**Finding the strain along the line at right angles to a shortest lattice vector under uniaxial stress that gives Bi4Te5Se (single layer) a chosen film height**

The question here is which strain along the line at right angles to a shortest lattice vector under uniaxial stress brings the film height of Bi4Te5Se (single layer) to 7.437 Å, with a tolerance of 0.006 Å. The runs were done with PET-OMAD-S+D3(BJ) in UPET 0.3.1. Only the settings 0, +1.2, +2.4 and +3.6 % are available for runs.

Our first run is at 0 %. It yields 7.514 Å. Since the first run already used a setting at the edge of the range and gave too high a value, only one direction is left. The run with +2.4 % gives 7.438 Å. That is close enough to the target of 7.437 Å, and the search stops.